Searching crystals of two elements for a target band gap

This search asks which of 11 crystals of two elements reaches a band gap of 1.88 eV, within 0.30 eV. The band gap is computed for a single candidate at each step, with G0W0@PBEsol in VASP 6.6.1. Before these calculations, all structures had been relaxed with PBE+D3(BJ).

For every candidate, the mean atomic mass is already known and listed here.

```json
[
  {"candidate": "AsF5 (I4/m)", "mean atomic mass (u)": 28},
  {"candidate": "SiS2 (Ibam)", "mean atomic mass (u)": 31},
  {"candidate": "BeCl2 (Ibam)", "mean atomic mass (u)": 27},
  {"candidate": "Bi2Te3 (R-3m)", "mean atomic mass (u)": 160},
  {"candidate": "GaS (R3m)", "mean atomic mass (u)": 51},
  {"candidate": "SbBr3 (C2/m)", "mean atomic mass (u)": 90},
  {"candidate": "AuCl (I4_1/amd)", "mean atomic mass (u)": 116},
  {"candidate": "MoS2 (R3m)", "mean atomic mass (u)": 53},
  {"candidate": "SiS2 (I-42d)", "mean atomic mass (u)": 31},
  {"candidate": "CdS (wurtzite)", "mean atomic mass (u)": 72},
  {"candidate": "HfS2 (Pa-3)", "mean atomic mass (u)": 81}
]
```

We let earlier results for crystals of two elements guide the choice. In those, the ones with a higher mean atomic mass mostly have a smaller band gap.

1. Our first calculation is for SiS2 (Ibam), and it gives a band gap of 4.31 eV.
2. Too high. We move to CdS, whose mean atomic mass is higher at 72 u, and get 1.94 eV.

That lies close enough to 1.88 eV, so this is the crystal the search was meant to find.